We seek a crystal among 16 films that contain phosphorus with an electron affinity of 4.35 eV, within 0.04 eV. The electron affinity is computed for one candidate at a time. The calculations use LDA in CP2K.

Earlier calculations give the band gap of each candidate. The table lists these values.

\begin{tabular}{lrrr}
\hline
candidate & crystal structure & film & band gap (eV) \\
\hline
Zn7Al7Sb2P5S7(11-20) & – & 13 Å, Sb at the surface & 1.527 \\
AlGaSbP(11-20) & R3m & 4.1 Å & 1.663 \\
YPO4(110) & I4\_1/amd & 4.9 Å & 4.413 \\
Al2GaAs2P(010) & Imm2 & 11.9 Å & 1.037 \\
In2AsP(11-20) & P3m1 & 4.2 Å & 1.784 \\
In3As2P(100) & C2 & 12.6 Å & 0.693 \\
GaInP2(11-20) & R3m & 7.9 Å & 0.923 \\
Ga2SbP(11-20) & P3m1 & 6.1 Å & 0.276 \\
In3SbAsP(100) & Imm2 & 8.6 Å & 0.606 \\
Ga2In3As2P3(010) & Imm2 & 4.0 Å & 1.252 \\
AlIn2SbP2(010) & Imm2 & 10.7 Å & 0.341 \\
AlGaPN(11-20) & R3m & 3.5 Å & 2.565 \\
Al2PN(11-20) & P3m1 & 5.2 Å & 1.403 \\
GaTlAsP(11-20) & R3m & 8.3 Å & 0.835 \\
Al5SbAs2P2(010) & Imm2 & 4.0 Å & 1.293 \\
AlP(10-10) & wurtzite & 13.4 Å & 1.659 \\
\hline
\end{tabular}

Earlier results for films that contain phosphorus show a pattern. Those with a larger band gap mostly have a smaller electron affinity. This guides the choice.

We start with GaTlAsP(11-20). The result is 4.30 eV. The value falls short of the target. We pick a smaller band gap. In3As2P(100) has 0.693 eV and yields 4.36 eV. That is the crystal we wanted. The search took two runs.